Here we search for the biaxial strain in the (0001) plane at which the minimum direct gap of Zr3Ge3N8 (R3) equals 2.65 eV to within 0.02 eV, using r2SCAN in VASP. The workflow supports runs at -2, -1, 0, +1 and +2 % and at no other settings.

The first run, at +2 %, gives 2.51 eV. A first run at the outermost setting gave a value that was too low. The only way to go from there is toward the other end, so we tried +1 % next and got 2.62 eV. The direction was right, the distance too short. A run further along at 0 % gives 2.70 eV. This one does not resolve. The target, 2.65 eV, falls between the results for the neighbouring settings 0 % and +1 %, and both are outside the tolerance. +1 % is the closer of the two, giving 2.62 eV. A straight-line estimate places the target at about +0.6 %.

For reference, here are all the runs described above, in the order we made them.

```
strain (%),minimum direct gap (eV)
2,2.51
1,2.62
0,2.70
```